This search aimed to find, among 12 crystals that contain chlorine, one whose formation energy came within 0.0600 eV/atom of −1.4212 eV/atom. Each candidate was calculated in turn with PET-OMAD-S+D3(BJ) using UPET 0.3.1. Earlier calculations had provided the volume per atom for every candidate. These values are given in the following table.

| candidate | volume per atom (Å³) |
|---|---|
| Cu4BrCl3 (P-43m) | 18.604 |
| Na3BrCl2 (P-3m1) | 22.054 |
| Mg2ZnCl6 (C2/m) | 20.580 |
| K4I2BrCl (Cm) | 35.054 |
| CsRbBa2Cl6 (P4/mmm) | 40.185 |
| Cs2Sn2Br3Cl3 (P4mm) | 34.416 |
| CdCl2 (fluorite) | 21.831 |
| HfCl4 (P2/c) | 25.403 |
| Be2GaN2Cl (P-6m2) | 9.636 |
| Zn2NCl (P3m1) | 15.696 |
| HfSnCl8 (P-1) | 25.338 |
| Mg4AsBr4Cl (P-6) | 26.307 |

Earlier results for crystals that contain chlorine showed that those with a larger volume per atom mostly had a lower formation energy, and this guided the choice of candidates.

1. Starting with Cu4BrCl3, the formation energy was found to be −0.3593 eV/atom.
2. The result was too high. A candidate with a larger volume per atom was therefore chosen, K4I2BrCl at 35.054 Å³, and it gave −1.8906 eV/atom.
3. This was too low, so a crystal with a smaller volume per atom was tried next: Mg4AsBr4Cl, with a volume per atom of 26.307 Å³. It gave −1.3553 eV/atom.
4. Since the result was too high, the next candidate was chosen with a larger volume per atom. This was Cs2Sn2Br3Cl3 (34.416 Å³), which gave −1.5145 eV/atom.

The closest value obtained was −1.3553 eV/atom, for Mg4AsBr4Cl. The results up to that point, read together with the rule used to choose candidates, indicated that the wanted crystal would have a volume per atom between 26.307 Å³ and 34.416 Å³. Because no remaining candidate had a volume per atom within that range, the search was concluded after four runs without a match.